Matching a target minimum direct gap within crystals that contain oxygen

The aim is to find, among 14 crystals that contain oxygen, a crystal whose minimum direct gap is within 0.10 eV of 2.50 eV. Each candidate is calculated in turn with revTPSS in VASP 6.6.1. Before the calculations, each structure was relaxed with HSE06.

The known mean atomic mass of the candidates is as follows:

| candidate | structure | mean atomic mass (u) |
|---|---|---|
| Li2LaAlO4 | C2/m | 30.5 |
| SnPbO3 | I4/mcm | 74.8 |
| Ba2AgSbO6 | I4/m | 60.0 |
| SnO2 | Pa-3 | 50.2 |
| LaAlAu2O4 | C2/m | 78.0 |
| MgGeO3 | R-3 | 29.0 |
| Ca4Bi2O | I4/mmm | 84.9 |
| Ta2O5 | Cmmm | 63.1 |
| ZnMoO4 | P2/c | 37.6 |
| ZnSnO3 | I4/mcm | 46.4 |
| CaSnO3 | I4/mcm | 41.4 |
| ZrO2 | Pca2_1 | 41.1 |
| Ba2Al3InO8 | P3 | 42.7 |
| Ba2Al3GaO8 | P3 | 39.5 |

The choice uses the trend found earlier for crystals that contain oxygen: a higher mean atomic mass mostly comes with a smaller minimum direct gap.

The search begins with SnO2, with a minimum direct gap of 1.21 eV. Too low. The next candidate has a lower mean atomic mass: Li2LaAlO4, at 30.5 u, gives 3.24 eV. A straight line through the last two points gives a mean atomic mass of about 37.7 u. We take ZnMoO4, whose mean atomic mass of 37.6 u is nearest among those left, and obtain 2.45 eV. This is the crystal sought, and the search ends.